The question is which of 10 crystals that contain tellurium has a minimum direct gap within 0.04 eV of 1.53 eV. PBEsol calculations in GPAW with local orbitals are done for one candidate at a time. The mean atomic mass of each candidate is already known and is listed below.

| candidate | structure | mean atomic mass (u) |
|---|---|---|
| MgZnTeSe | P3m1 | 74.06 |
| NaInTeSe | C2/m | 86.10 |
| In2Te5 | I4/m | 123.95 |
| GeTe | R3m | 100.11 |
| AgBiTe2 | R3m | 143.01 |
| MgCd2Te2Se | P3m1 | 97.22 |
| BeTe | zinc blende | 68.31 |
| Sc2GeTe2Se2 | Imm2 | 82.24 |
| Li3NbTe2S2 | Cmm2 | 54.13 |
| Al2CdTe2Se2 | C2 | 82.79 |

Earlier results for crystals that contain tellurium show that those with a higher mean atomic mass mostly have a smaller minimum direct gap. This was used to guide the choice. For the first candidate, In2Te5, the result is 0.85 eV. The value is under the target. Next is GeTe, whose mean atomic mass is lower, at 100.11 u. The result is 0.52 eV. For GeTe, the result moved away from the target despite the rule of thumb. This indicates that mean atomic mass alone is not decisive. Because the result is too low, MgZnTeSe is calculated next, as its mean atomic mass of 74.06 u is lower. It gives 1.54 eV. With this result the search is complete: this crystal is the one required.